The question addressed here is at which thickness of a film with (10-10) faces the band gap of CdSe (wurtzite) reaches 1.263 eV, within 0.040 eV. It is answered by LDA calculations in GPAW 26.7.0. The calculations were performed on structures relaxed beforehand with PBE. Calculations can be carried out only at 3.8, 7.6, 11.4 and 15.2 Å.

At 15.2 Å, the first calculation yields 0.870 eV.

The search began at an extreme of the available settings. The value obtained there was too low, which leaves only settings on one side. Of these, 7.6 Å is taken next and gives 1.247 eV.

The result is within the tolerance, so the search is complete after two runs.